**Progress report: searching crystals of three elements for a chosen Debye temperature**

We are looking for a crystal among 14 crystals of three elements whose Debye temperature is 644 K, to within 20 K. Each candidate is calculated with PBE in Quantum ESPRESSO, one after the other. Earlier calculations already give the volume per atom for every candidate. These values are collected here.

| candidate | structure | volume per atom (Å³) |
|---|---|---|
| SiCO4 | C222_1 | 10.561 |
| NaHF2 | R-3m | 12.588 |
| TaCuO3 | R-3c | 11.299 |
| BaRuO3 | cubic perovskite | 13.313 |
| Al4RhIr3 | Im-3m | 13.677 |
| VFeSb | half-Heusler | 16.216 |
| Ge2N2O | Cmc2_1 | 14.287 |
| Mg3Se2S | P3m1 | 25.597 |
| ZnSnO3 | R32 | 11.873 |
| Zn3CdO4 | P-43m | 13.370 |
| MgTiO3 | cubic perovskite | 11.240 |
| NaYF4 | R-3m | 14.466 |
| GaBiO3 | cubic perovskite | 11.857 |
| Zr3NbN4 | Pm-3m | 11.775 |

A useful guide comes from earlier results for crystals of three elements: where the volume per atom is larger, the Debye temperature is mostly lower. The search begins with Zn3CdO4, with a Debye temperature of 333 K. The target lies higher, so we went to a crystal with a smaller volume per atom: MgTiO3, at 11.240 Å³, which gives 736 K. The last two results define a straight line that reaches the target at a volume per atom of about 11.726 Å³. Among those left, Zr3NbN4 is closest (11.775 Å³), and its result is 649 K. With this value inside the tolerance, the search is complete and this crystal is the answer.